# Finding the shear strain between [100] and [001] that gives BaSrHf2O6 (P4/mmm) the minimum direct gap I want

To find the shear strain between [100] and [001] at which BaSrHf2O6 (P4/mmm) has a minimum direct gap of 6.212 eV (within 0.010 eV), I ran a series of PBE0@PBE calculations with GPAW. Before these calculations, all structures had been relaxed with PBEsol. The calculations can only be done at 0, +1.5, +3 and +4.5 %, not at values in between.

Starting at 0 %, the calculation yields 6.404 eV.
The first run used the setting at the very end of the range, and its result was too high, so the search continued with the settings on the only side left, beginning with +1.5 %. It gave 6.314 eV.
A linear estimate from the last two results points to roughly +3.2 %. Running at +3 %, the nearest setting to that, gives 6.214 eV.
The result is within the tolerance, which ends the search after three runs.